Reaching a target volume per atom in InP (zinc blende) through the share of P replaced by Sb

Runs with PBEsol in VASP 6.6.1 were used to locate the share of P replaced by Sb at which the volume per atom of InP (zinc blende) equals 27.840 Å³ to within 0.500 Å³. The set of possible settings is fixed: 0, 25, 50, 75 and 100 %.

Starting at 50 %, the result is 29.797 Å³.

Too high, and one result says nothing about the direction. The next run, at 75 %, gives 32.171 Å³.

The straight line through the two most recent points crosses the target at about 29 %. Running at 25 %, the nearest option, gives 27.568 Å³.

This is close enough to 27.840 Å³, and the search ends after three runs.